Calculations with SCAN in GPAW 26.7.0, performed for one candidate at a time, were used to find which of 9 crystals of space group P-4m2 that contain phosphorus has a band gap of 1.890 eV, within 0.050 eV. As a starting point, the following table gives the volume per atom of each candidate from earlier calculations.

\begin{tabular}{lr}
\hline
candidate & volume per atom (Å³) \\
\hline
Li2Zn2AsP & 16.179 \\
Al2Ga2As3P & 22.206 \\
Al2AsP & 21.616 \\
Ga2AsP & 21.628 \\
GaAlP2 & 20.491 \\
Al2SbP & 24.482 \\
In2SbP & 29.746 \\
Ga2SbP & 24.237 \\
AlGa2InP4 & 21.664 \\
\hline
\end{tabular}

For crystals of space group P-4m2 that contain phosphorus, earlier results indicate that the band gap is mostly smaller where the volume per atom is larger. This served as a guide in the search. The first candidate, Al2SbP, gives a band gap of 0.902 eV. With the value below the target, we turned to GaAlP2, whose volume per atom is smaller at 20.491 Å³, giving 1.893 eV. This crystal is therefore the one sought, and the search ended after two runs.